Finding the biaxial strain in the (001) plane that gives Cs2SnCl6 (Fm-3m) a chosen mean nearest-neighbour distance

The question is which biaxial strain in the (001) plane gives Cs2SnCl6 (Fm-3m) a mean nearest-neighbour distance of 2.706 Å, with a tolerance of 0.001 Å. Runs with PBEsol in Quantum ESPRESSO 7.5 settle it. The setting must come from the list -1.5, -0.75, 0, +0.75 and +1.5 %, as these are the only values at which a run is possible.

We start the search at 0 %, which gives 2.719 Å. So far the value is too high. Given that stretching a crystal usually moves its atoms apart, the search turns to -1.5 %, where the calculation yields 2.706 Å. Here the result reaches the target of 2.706 Å within the tolerance, and the search ends.